Among 12 films that contain molybdenum, we looked for one with a surface energy of 3.320 J/m², within 0.080 J/m². The surface energy was calculated with r2SCAN in the unnamed code, candidate by candidate.

We started from earlier results. The table gives the mean nearest-neighbour distance for each candidate.

| candidate | crystal structure | film | mean nearest-neighbour distance (Å) |
|---|---|---|---|
| WMo(001) | Imma | 9.0 Å | 2.66 |
| MoPbO4(001) | I4_1/a | 6.0 Å | 1.89 |
| Co2MoB4(001) | Immm | 12.3 Å | 1.92 |
| NbMo5(100) | P2/m | 5.5 Å | 2.52 |
| MoP(11-20) | NiAs type | 12.9 Å | 2.39 |
| TaMoCN(11-20) | P-6m2 | 10.8 Å | 2.05 |
| V6Mo(11-20) | R-3 | 16.7 Å | 2.50 |
| Ti2MoSi6(001) | C222 | 6.5 Å | 2.55 |
| ZrMoN2(11-20) | P-6m2 | 7.4 Å | 2.10 |
| TiMo2Si6(001) | C222 | 19.5 Å | 2.50 |
| TiTa4Mo5(110) | P4/mmm | 4.5 Å | 2.64 |
| WMoN(110) | Imma | 6.0 Å | 2.00 |

Among films that contain molybdenum, a larger mean nearest-neighbour distance had mostly gone with a higher surface energy in earlier results. We used this to choose.

V6Mo(11-20) was calculated first. The surface energy was 3.085 J/m².

That was too low. So a crystal with a larger mean nearest-neighbour distance came next: NbMo5(100), with 2.52 Å. It gave 3.320 J/m².

This crystal met the target of 3.320 J/m². The search ended.